**Target density of states near the Fermi level for Hf2NbN3 (Immm): search over the thickness of a film with (001) faces**

Calculations with PBEsol in Quantum ESPRESSO 7.5 are used to find at which thickness of a film with (001) faces the density of states near the Fermi level of Hf2NbN3 (Immm) comes to 0.661 states/eV per atom, within 0.010 states/eV per atom. The choice of setting is limited to 4.7, 9.5, 14.2 and 19 Å.

The search begins at 14.2 Å, which gives 0.445 states/eV per atom. This is too low. One run does not show which way to go, so a second run is made at 19 Å. It gives 0.406 states/eV per atom. That moved away from the target. We switch to 9.5 Å and get 0.507 states/eV per atom. The direction was right, the step too short. We continue to 4.7 Å and get 0.663 states/eV per atom. The target is met within the tolerance, and the search is complete.